### Which pressure gives GaAl3N4 (Pm-3m) the wanted band gap

At which pressure does the band gap of GaAl3N4 (Pm-3m) come to 3.78 eV, within 0.05 eV? This was answered with G0W0@PBE calculations in VASP. Structure relaxation had been done earlier with PBEsol. Runs were possible only at 0, 4, 8 and 16 GPa.

At 0 GPa, the first run gave 3.33 eV. The search opened at an extreme setting. The value there was under the target, so the next run moved inward to 4 GPa, which yielded 3.48 eV. The direction was right, the step too small. The next run, at 8 GPa, gave 3.62 eV. A straight line through the last two runs reached the target at about 12.6 GPa. The nearest available setting, 16 GPa, gave 3.89 eV. The search ended without a match. Neighbouring settings 8 GPa and 16 GPa bracketed 3.78 eV, yet both missed the tolerance. 16 GPa came nearest with 3.89 eV, and a straight line between the two results crossed the target near 12.7 GPa.